Search over 10 crystals that contain aluminium for a band gap of 2.26 eV, within 0.10 eV. One PBE calculation per candidate, run in ABINIT 10.8.3.

Each candidate's formation energy is already known from earlier calculations, as listed below.

```
candidate	structure	formation energy (eV/atom)
ScAl2InN4	Aem2	-1.0346
Al2GaBN4	Pm	-0.9228
Na2AlGaSi4O12	C2	-2.5617
Sc2AlGaIn2N6	Pm	-0.6586
AlIn5P2N4	Cm	-0.0540
YAl3N4	P3m1	-1.2467
AlIn3O6	Cm	-1.7374
TaAl4W	Imma	-0.0869
Al3GaP2N2	Pm	-0.6880
AlIn5N6	P31m	-0.1264
```

In earlier results for crystals that contain aluminium, formation energy and band gap mostly move in opposite directions: a higher formation energy goes with a smaller band gap. The next candidate is chosen on that basis. Starting with TaAl4W: 0.00 eV. Below target. Next is YAl3N4, with a lower formation energy of −1.2467 eV/atom: 2.32 eV. This crystal is the one that was looked for, and the search ends.